This search looks among 13 crystals that contain niobium for one whose density of states near the Fermi level equals 0.706 states/eV per atom, within 0.020 states/eV per atom. Candidates are calculated one after the other with rev-vdW-DF2 in VASP 6.6.1. Previous calculations have determined the mean nearest-neighbour distance of each candidate. These values are collected in the table below.

| candidate | structure | mean nearest-neighbour distance (Å) |
|---|---|---|
| NbSiSnC | Pmm2 | 2.14 |
| NbWO4 | Cmmm | 2.00 |
| NbWTe2Se2 | P-6m2 | 2.67 |
| HfNb3Si4 | Pm | 2.53 |
| Nb2CuRu | P4/mmm | 2.72 |
| YNbTe2Se2 | P-6m2 | 2.82 |
| NbCrSe4 | P2/m | 2.52 |
| HfNbTe4 | P-6m2 | 2.85 |
| NbBrN | Pmn2_1 | 2.14 |
| NbGe2SbTe5 | P3m1 | 2.85 |
| NbGe2AsTe5 | P3m1 | 2.82 |
| ScNbTe2Se2 | P-6m2 | 2.75 |
| NbSiC2 | R3m | 1.77 |

Previous results for crystals that contain niobium point to a common trend, in which candidates with a larger mean nearest-neighbour distance mostly have a higher density of states near the Fermi level. This trend is used to pick the next candidate.

The search begins with NbCrSe4, which gives 0.462 states/eV per atom. The result is below the target. The search therefore moves to a crystal with a larger mean nearest-neighbour distance, HfNbTe4 (2.85 Å), which gives 0.698 states/eV per atom. With this result inside the tolerance, the crystal is identified, and the workflow stops after two runs.